We set out to find which share of Se replaced by Te gives ZrTiSe4 (single layer) a density of states near the Fermi level of 0.401 states/eV per atom, within 0.010 states/eV per atom, by calculating with PBE in the unnamed code. The calculations can only be run at a fixed set of settings, however: 0, 25, 50, 75 and 100 %.

A first calculation at 25 % comes out at 0.264 states/eV per atom. That is too low, and a single run does not show which way to go, so a second is made at 50 %. It gives 0.339 states/eV per atom. If the last two results are joined by a straight line, the target lies at about 71 %. The nearest setting available, 75 %, gives 0.365 states/eV per atom. Since the last step helped but did not reach the target, the following run is further along, at 100 %, with a result of 0.400 states/eV per atom. This falls within the tolerance of the target, and the search ends after four runs.

The table that follows brings together every run mentioned so far, in the order in which it was made.

| share replaced (%) | DOS within 0.4 eV of the Fermi level (states/eV per atom) |
|---|---|
| 25 | 0.264 |
| 50 | 0.339 |
| 75 | 0.365 |
| 100 | 0.400 |